This search looks for the biaxial strain in the (0001) plane at which NaLiTaNbO6 (R3) reaches a mean nearest-neighbour distance of 1.963 Å, within 0.002 Å. I ran the calculations with PET-MAD-S 1.6+D3(BJ) in UPET 0.3.1. Calculations can be carried out at 0, +1.2, +2.4 and +3.6 % and at no other setting.

The first run, at +3.6 %, gave 1.982 Å. So far the result is too high. It is known that stretching a crystal usually moves its atoms apart. On that basis I continued with +1.2 %, which gave 1.970 Å.

A straight line through the last two runs reaches the target at about -0.2 %. The nearest available setting is 0 %, which gave 1.958 Å. This search stops without a setting that meets the tolerance. The target of 1.963 Å falls between the results of the adjacent settings 0 % and +1.2 %, and neither is close enough. The best available is 0 %, which gave 1.958 Å. A linear estimate between them places the target at about +0.5 %.